The goal is a mean nearest-neighbour distance of 1.9062 Å, within 0.0020 Å, for HfTi2GeO8 (P2), and the setting we vary is the biaxial strain in the (001) plane. All runs use r2SCAN in VASP 6.6.1. Only the settings -1.2, 0, +1.2 and +2.4 % are available for runs, so the search is limited to these.

At +2.4 %, the first calculation yields 1.9380 Å.

Our current value is too high. Physics points the way here: stretching a crystal usually moves its atoms apart. Following that, we moved to 0 % and obtained 1.9206 Å.

Drawing a straight line through the last two results puts the target near -2.0 %, so we run at -1.2 %, the closest setting available, and get 1.9055 Å.

This lies within the tolerance of the target, so the search ends here, after three runs.